Which biaxial strain in the (11-20) plane gives Ta2NbCrN4 (P3m1) the maximum atomic spin moment we want

So for Ta2NbCrN4 (P3m1), we're looking for the biaxial strain in the (11-20) plane where the maximum atomic spin moment comes out at 1.46 μB, within 0.01 μB. The runs are PBE, done in VASP. Runs are possible at -2.25, -1.5, -0.75 and 0 %. That's the full list.

First run: 0 %. Result: 1.56 μB. Too high at the extreme setting. So we can drop that end and look only the other way. -0.75 % is next. The result is 1.50 μB.

The straight line through the last two results reaches the target near -1.25 %. So next is -1.5 %, the closest we have. That gives 1.46 μB. Close enough to 1.46 μB. We can stop.

Here are all the runs, in the order we made them.

```
strain (%)  max. spin moment of an atom (μB)
0                                       1.56
-0.75                                   1.50
-1.5                                    1.46
```